We search 12 crystals that contain selenium for a band gap of 1.33 eV, within 0.09 eV. Candidates are calculated one by one with AM05 in Elk 10.4.9. All crystal structures had been relaxed with PBE before these calculations. The candidates and their known mean atomic mass are as follows.

| candidate | structure | mean atomic mass (u) |
|---|---|---|
| ZnHgTeSe | R3m | 118.14 |
| Be2SeS | P-4m2 | 32.26 |
| ZrSe2 | P4_2/nmc | 83.06 |
| ZnCd3Te2Se2 | Cmm2 | 101.97 |
| CuBiSeO | P4/nmm | 91.87 |
| ZrPbSeO2 | P4mm | 81.88 |
| Zn2SeS | P3m1 | 60.45 |
| ZnCdSeS | Pmm2 | 72.21 |
| Ni2SeS | P-6m2 | 57.10 |
| Hg4Te3Se | P-43m | 158.02 |
| PbSe | rock salt | 143.09 |
| ZnCdSe2 | P-4m2 | 83.93 |

In crystals that contain selenium, a higher mean atomic mass tends to come with a smaller band gap. Earlier results show this, and it steers the next pick.

We start with ZnHgTeSe, which gives 0.00 eV.

The value is too low. Next comes Zn2SeS, whose mean atomic mass is lower, at 60.45 u. It gives 1.32 eV.

That matches the target of 1.33 eV. The search ends here.